Aim: among 13 crystals of four elements, find one with a minimum direct gap of 3.410 eV, within 0.100 eV. Candidates are calculated one by one with PBE+D3 in VASP 6.6.1. Relaxation of the structures was done earlier with PBE+D3(BJ), not with the method used here. The mean atomic mass of each candidate is already known:

| candidate | mean atomic mass (u) |
|---|---|
| BiSbTe2Se (R3m) | 133 |
| Sb2As2Te5Se (Pm) | 111 |
| In4TeSe2S (P3m1) | 97 |
| InCuP2Se6 (P-31c) | 71 |
| CuBiSCl2 (Cmcm) | 75 |
| Ga2In2TeSe3 (P3m1) | 92 |
| Bi4BrCl3O4 (Amm2) | 91 |
| In3TeSeS (Cm) | 97 |
| GaInSeS (P3m1) | 74 |
| Ba2SnPbF8 (P4mm) | 63 |
| CuAuICl (Pmm2) | 106 |
| Ga4Te2SeS (P3m1) | 81 |
| Ca2SnPbF8 (P4mm) | 47 |

For crystals of four elements, earlier results suggest that the minimum direct gap is mostly smaller where the mean atomic mass is higher, so the choice follows the mean atomic mass. The search starts with CuBiSCl2, which gives 0.676 eV. The result is too low. Next comes Ba2SnPbF8, whose mean atomic mass is lower (63 u). It gives 3.465 eV. This is the crystal that was wanted, and the search ends.